The runs below search for the strain along [010] under uniaxial stress that gives Ge2N2O (Imm2) a band gap of 2.542 eV, allowing 0.010 eV either way. They were done with PBEsol+D3(BJ) in VASP. The settings covered by the runs are -3, -1.5, 0, +1.5 and +3 %. No other settings can be checked with this data.

Starting at -3 %, the calculation gives 2.615 eV. The first run used a setting at one end of the available range, and its value came out too high. Only settings on one side of it remain, so the next run uses -1.5 %. It gives 2.597 eV. A straight line through the last two runs reaches the target at about +3.1 %. The nearest available setting is +3 %, which gives 2.377 eV. A linear estimate from the last two runs gives about -0.4 %. The next run is therefore at 0 %, the nearest available setting, and the result is 2.537 eV. The result is within the tolerance, so the search stops here.

All runs from this section appear in the table that follows, listed in the order they were made.

| strain (%) | band gap (eV) |
|---|---|
| -3 | 2.615 |
| -1.5 | 2.597 |
| 3 | 2.377 |
| 0 | 2.537 |